The aim of this part was to find the pressure at which the volume per atom of Sc2Al2GaInN6 (C2) reached 10.43 Å³, within 0.04 Å³. To answer this, calculations were run with MACE-MPA-0 in MACE. We were able to run the calculations at 0, 4, 8 and 16 GPa and at no other settings.

I started at 0 GPa, which gave 10.51 Å³. At this point the value was too high. From physics, pressure lowers the volume per atom. Following this, 4 GPa was run next and gave 10.32 Å³. The search stopped with no setting inside the tolerance. Between the neighbouring settings 0 GPa and 4 GPa the result passed 10.43 Å³, but neither point was near enough. The closest was 0 GPa, which gave 10.51 Å³. Drawing a straight line between the two results gave roughly 1.7 GPa for the target.